The goal is a surface energy of 0.753 J/m², within 0.020 J/m². The candidates are 11 films that contain gallium. We compute them one by one using SevenNet-l3i5 in SevenNet 0.13.0.

Here is the mean nearest-neighbour distance of each candidate. We know these from earlier calculations.

```json
[
  {"candidate": "AlGa4P5(100)", "crystal structure": "Imm2", "film": "7.8 Å", "mean nearest-neighbour distance (Å)": 2.342},
  {"candidate": "Al2Ga(100)", "crystal structure": "C2/m", "film": "7.0 Å", "mean nearest-neighbour distance (Å)": 2.825},
  {"candidate": "GaAlSb2(010)", "crystal structure": "Pmc2_1", "film": "7.5 Å", "mean nearest-neighbour distance (Å)": 2.636},
  {"candidate": "AlGaInP3(11-20)", "crystal structure": "P3m1", "film": "5.9 Å", "mean nearest-neighbour distance (Å)": 2.384},
  {"candidate": "AlGaBi2(11-20)", "crystal structure": "P3m1", "film": "11.2 Å", "mean nearest-neighbour distance (Å)": 2.740},
  {"candidate": "LiGaTe2(11-20)", "crystal structure": "R3m", "film": "19.8 Å", "mean nearest-neighbour distance (Å)": 2.614},
  {"candidate": "GaInSbN(11-20)", "crystal structure": "R3m", "film": "5.8 Å", "mean nearest-neighbour distance (Å)": 2.145},
  {"candidate": "AlGaIn2As4(010)", "crystal structure": "Cm", "film": "10.4 Å", "mean nearest-neighbour distance (Å)": 2.522},
  {"candidate": "GaAlN2(11-20)", "crystal structure": "P3m1", "film": "6.3 Å", "mean nearest-neighbour distance (Å)": 1.858},
  {"candidate": "GaP(11-20)", "crystal structure": "wurtzite", "film": "3.9 Å", "mean nearest-neighbour distance (Å)": 2.315},
  {"candidate": "Al2Ga3As2P3(100)", "crystal structure": "Imm2", "film": "5.9 Å", "mean nearest-neighbour distance (Å)": 2.379}
]
```

For films that contain gallium, a larger mean nearest-neighbour distance mostly goes with a lower surface energy. That is what earlier results show. So it guides which candidate we pick.

We start with AlGaIn2As4(010). The result is 0.497 J/m².

The result is too low, so the next mean nearest-neighbour distance should be smaller. Al2Ga3As2P3(100) has 2.379 Å. It gives 0.757 J/m².

This meets 0.753 J/m² within the tolerance. So the search has found its crystal.